Target: a formation energy of −0.48 eV/atom, within 0.02 eV/atom, among 9 crystals of space group F222. Each candidate is calculated with PET-MAD-S 1.6 in UPET 0.3.1, one after the other.

Already known for every candidate is the mean atomic mass, listed here:

| candidate | mean atomic mass (u) |
|---|---|
| HfNbGe4 | 93.7 |
| Cd2CuAuPb2 | 150.0 |
| TaNbGe4 | 94.1 |
| TiMoSi2Ge2 | 57.5 |
| NbWSi4 | 64.8 |
| SrYIr4C4 | 99.3 |
| TiTaSi2Ge2 | 71.7 |
| TiVSi4 | 35.2 |
| TiVGe4 | 64.9 |

Among crystals of space group F222, a higher mean atomic mass mostly goes with a higher formation energy, according to earlier results. This guides the choice of candidates. Calculation of TiTaSi2Ge2 comes first and gives −0.39 eV/atom. The result lies above the target. Next is TiMoSi2Ge2, whose mean atomic mass of 57.5 u is lower, and the calculation gives −0.34 eV/atom. Contrary to the rule of thumb, TiMoSi2Ge2 lies further from the target, which shows that mean atomic mass alone does not decide. The search goes on. With the value too high, TiVSi4 follows, with a lower mean atomic mass of 35.2 u. It yields −0.48 eV/atom. With this value inside the tolerance, the crystal is the one sought, and the workflow finishes after three runs.